Search for a given electron affinity in films that contain arsenic

The search covers 17 films that contain arsenic for an electron affinity of 4.07 eV, within 0.07 eV. Each candidate is run separately with HSE06@PBE in GPAW. Structures come from an earlier relaxation with PBEsol.

Earlier calculations give the band gap of each candidate:

| candidate | crystal structure | film | band gap (eV) |
|---|---|---|---|
| Ga3InAs2P2(010) | Cm | 4.0 Å | 2.321 |
| AlGa2In3As3P3(010) | Cm | 12.2 Å | 1.616 |
| AlIn2As3(11-20) | P3m1 | 4.2 Å | 2.282 |
| In5Sb3As2(110) | – | 12 Å, As at the surface | 0.873 |
| BaGa2As2(010) | P2_1/c | 4.9 Å | 0.971 |
| Mg2AsI(11-20) | R3m | 6.6 Å | 2.086 |
| Ga3As2P(100) | Pmn2_1 | 5.9 Å | 0.860 |
| KMgAs(11-20) | P6_3mc | 8.9 Å | 1.210 |
| In3AsP2(11-20) | P3m1 | 6.3 Å | 1.087 |
| Al6SbAs3P2(10-10) | P31m | 6.0 Å | 1.516 |
| Ga3SbAs2(010) | Cc | 7.1 Å | 1.461 |
| B10As2P3N5(11-20) | – | 7 Å, As at the surface | 1.119 |
| GaIn2AsP2(010) | Imm2 | 6.1 Å | 0.977 |
| AlGaSbAs(11-20) | P3m1 | 4.2 Å | 2.233 |
| Ga5SbAs4(010) | Cm | 8.2 Å | 1.502 |
| MgSiAs2(110) | I-42d | 6.3 Å | 0.941 |
| InBAsP(100) | Pmn2_1 | 3.7 Å | 1.968 |

The choice is guided by earlier results for films that contain arsenic: a larger band gap has mostly come with a smaller electron affinity.

Starting with Ga3As2P(100), the calculated electron affinity is 4.65 eV. The result is too high. Next comes KMgAs(11-20), whose band gap is larger (1.210 eV). It gives 1.88 eV. The linear estimate from the last two results is a band gap of about 0.933 eV. The closest remaining candidate is MgSiAs2(110), at 0.941 eV: 4.53 eV. From the last two results, a straight line points to a band gap near 0.988 eV. GaIn2AsP2(010) is nearest among those left, with 0.977 eV, and gives 4.26 eV. This is too high. The next candidate should have a larger band gap. B10As2P3N5(11-20), at 1.119 eV, gives 4.11 eV. This crystal is the one the search was looking for.